Which of 17 crystals that contain oxygen has a band gap of 0.57 eV, within 0.10 eV? We calculate the band gap candidate by candidate with PBEsol in Quantum ESPRESSO. For each candidate, the formation energy is known from earlier calculations. The table lists these values.

```
candidate          structure  formation energy (eV/atom)
BaSrCr2O6              Fm-3m                     -2.4337
ZnSiO3                   R3c                     -2.1628
ZrSnO3      cubic perovskite                     -2.3940
Mg2Cd3O5                  Cm                     -1.6499
Ca2MgSO6               Fm-3m                     -2.3077
Ba2In2O5                Pmm2                     -2.0486
MgZn4CdO6               P3m1                     -1.5705
Ti2NbPbO6             P4/mmm                     -2.0703
Sc3Ti2N3O4             I-4m2                     -2.3032
TaVO5                 Pmn2_1                     -2.6043
BaSrZr2O6              I-42m                     -3.3867
TaAlO4                 I-4m2                     -2.9390
Zr3GeO8                 C2/m                     -2.9734
Y6TaNbO14               C2/m                     -3.4794
NaCuO2                P4/mmm                     -0.7958
Li3Co2NiO6              C2/m                     -1.5031
Zr2SiGeO8                 C2                     -2.7459
```

Among crystals that contain oxygen, a higher formation energy has mostly gone together with a smaller band gap in earlier results, and the search makes use of this.

The search opens with TaVO5. Its band gap is 1.66 eV.

Since the result is too high, we go to a higher formation energy: ZnSiO3, at -2.1628 eV/atom, gives 3.74 eV.

The rule of thumb fails for ZnSiO3, so more than the formation energy matters here. We go on with the search. To lower the result, we pick NaCuO2, whose formation energy is higher at -0.7958 eV/atom. The calculation gives 0.00 eV.

Since the result is too low, we go to a lower formation energy: Li3Co2NiO6, at -1.5031 eV/atom, gives 0.00 eV.

This is too low, so we take a crystal with a lower formation energy next: Mg2Cd3O5, whose formation energy is -1.6499 eV/atom. It gives 0.59 eV.

This crystal is the one the search looks for, and the search ends after five runs.